Share of In replaced by Al and the lattice parameter a of GaIn3Te3Se (Immm)

We seek the share of In replaced by Al at which GaIn3Te3Se (Immm) has a lattice parameter a of 5.83 Å, within 0.03 Å. The answer comes from SevenNet-l3i5 calculations in SevenNet. The available settings are 0, 33.3, 66.7 and 100 %. No others can be used.

At 33.3 %, the first run yields 6.05 Å.

The result exceeds the target. We need a second point to find the direction. At 100 % we get 5.76 Å.

The results at 33.3 % and 100 % lie on either side of the target. The next setting, 66.7 %, lies between them. It gives 5.93 Å.

The search ends without a match. The settings 66.7 % and 100 % are neighbours, and the target of 5.83 Å lies between their results. Neither result is within the tolerance. The closest is 100 %, with 5.76 Å. A straight line between the two results reaches the target at about 86 %.